A series of CHGNet 0.3.0 calculations in the chgnet package was undertaken to establish the strain along [0001] under uniaxial stress at which the volume per atom of GaAlAs2 (R3m) lies within 0.01 Å³ of 23.51 Å³. It should be noted that results can be obtained only at -3, -1.5, 0, +1.5 and +3 %.

The initial run was made at 0 % and produced 23.64 Å³.

Because stretching a crystal usually gives it more volume, a value that is too high indicates which side of the range to pursue. The run at -3 % was chosen on that basis and yields 23.51 Å³. This lies within the tolerance of the target, and the search is concluded after two runs.